This search looks for the strain along [001] under uniaxial stress that brings the uniaxial stress of MoP2 (C2/m) to 7.9 GPa within 0.7 GPa, using the unnamed code with r2SCAN. The set of settings that can be run is fixed to -2.4, -1.2, +1.2 and +2.4 %.

The first run, at +1.2 %, gives 3.8 GPa. Running +2.4 % next gives 7.5 GPa. This setting was chosen because the value was too low and more stretching needs more tensile stress. Since the value is within the tolerance, the workflow stops at this point.